# Finding a target minimum direct gap among crystals that contain germanium

Which of 14 crystals that contain germanium has a minimum direct gap of 5.0 eV, within 0.2 eV? The minimum direct gap is calculated for one candidate at a time, with mBJ in VASP. Before these calculations, the crystal structures had been relaxed with another method, PBEsol.

The table lists the known mean atomic mass of each candidate:

| candidate | structure | mean atomic mass (u) |
|---|---|---|
| SiGe5N8 | Pm | 35.9 |
| SiGe | Pmma | 50.4 |
| CsGeI3 | R3m | 117.2 |
| GeSnO4 | C2 | 42.6 |
| HfGe2SnO6 | P4/m | 53.8 |
| ZrGe2SnO6 | Fm-3m | 45.1 |
| HfTiSiGeO8 | I-4m2 | 37.9 |
| HfGe2SnO8 | Cmm2 | 47.5 |
| SiGe3O8 | P2/m | 31.2 |
| LuTaGe2O6 | P4/mmm | 59.7 |
| Si2GeSn3N8 | Imm2 | 42.6 |
| SiGe4SnN8 | Pm | 39.2 |
| LiGeNO | Pca2_1 | 27.4 |
| Hf2GeN4 | Pm | 69.4 |

We can use a trend here. Earlier results for crystals that contain germanium show that the minimum direct gap is mostly smaller where the mean atomic mass is higher. This points to the next candidate.

The search begins with GeSnO4. It gives 4.7 eV. That is too low. So a crystal with a lower mean atomic mass comes next: HfTiSiGeO8, whose mean atomic mass is 37.9 u. It gives 3.7 eV. This goes against the rule of thumb. HfTiSiGeO8 moved the result away from the target. Other factors matter besides mean atomic mass. The search continues. Since the value was below the target, the search moved to a lower mean atomic mass with LiGeNO, at 27.4 u, which gave 5.0 eV. This is within the tolerance. It is the crystal we were looking for.